**Screening crystals of space group P3m1 for a given density**

This section identifies which of 15 crystals of space group P3m1 reaches a density of 4.380 g/cm³ to within 0.300 g/cm³. Each candidate is calculated in turn with optB88-vdW in CP2K 2026.2.

The mean atomic mass, known beforehand for all candidates, is given in the table below.

```
candidate,mean atomic mass (u)
SiGe7C8,40
ZnPbSe2,108
Si3Ge5Sn3C,68
TaMoTe2S2,99
TaVMo,109
TiMoSeS3,53
SiSn7C8,60
NbWSe3S,91
AlInBiAs,106
Zr4Ge3Sn,88
SiPb7C8,98
TaMoCN,76
Nb4TeSe4S3,76
Zn3Cd3Se5S,80
ZrHfTi2S8,52
```

Earlier results for crystals of space group P3m1 show that those with a higher mean atomic mass mostly have a higher density. This guides the choice of candidates.

We start with SiPb7C8, which gives 8.977 g/cm³. Being above the target, the result calls for a lower mean atomic mass. The next candidate, TiMoSeS3 at 53 u, gives 4.476 g/cm³. This matches the target of 4.380 g/cm³, so the search ends with this crystal.